The question considered is which of 13 crystals that contain molybdenum reaches a formation energy of -0.8266 eV/atom, with a tolerance of 0.0200 eV/atom. The formation energy is computed candidate by candidate, with PBE+D3(BJ) in the unnamed code. The table below lists, for each candidate, the volume per atom obtained in earlier calculations.

<table>
<tr><th>candidate</th><th>structure</th><th>volume per atom (Å³)</th></tr>
<tr><td>NbMo3Se8</td><td>Pm</td><td>20.04</td></tr>
<tr><td>Mo4TeSe4S3</td><td>Cm</td><td>19.43</td></tr>
<tr><td>NbMoSe4</td><td>Cm</td><td>20.10</td></tr>
<tr><td>ReMoSe2S2</td><td>Cm</td><td>18.24</td></tr>
<tr><td>ReMo3Te3Se2S3</td><td>Cm</td><td>20.20</td></tr>
<tr><td>W2Mo2SeS7</td><td>Pm</td><td>17.69</td></tr>
<tr><td>W3MoTeSe7</td><td>Pm</td><td>20.95</td></tr>
<tr><td>Mo2TeS3</td><td>Pmn2_1</td><td>19.04</td></tr>
<tr><td>TiReWMoS8</td><td>Pmm2</td><td>17.13</td></tr>
<tr><td>TaMo2SnS8</td><td>P-6m2</td><td>18.76</td></tr>
<tr><td>Nb2Mo2TeSe7</td><td>P3m1</td><td>20.97</td></tr>
<tr><td>MoTeSe</td><td>P-6m2</td><td>21.84</td></tr>
<tr><td>NbMoSe2S2</td><td>Cm</td><td>18.84</td></tr>
</table>

Earlier results for crystals that contain molybdenum show that those with a larger volume per atom mostly have a higher formation energy. This guides the choice of the next candidate. The first candidate is NbMoSe2S2, with a formation energy of -0.9293 eV/atom. This result is too low. A crystal with a larger volume per atom is therefore next. This is Mo4TeSe4S3, with a volume per atom of 19.43 Å³. It gives -0.7415 eV/atom. The straight line through the two most recent results reaches the target at a volume per atom of about 19.16 Å³. Mo2TeS3, whose volume per atom of 19.04 Å³ is nearest, yields -0.8128 eV/atom. With this result the target of -0.8266 eV/atom is met within the tolerance, and this crystal is therefore the answer.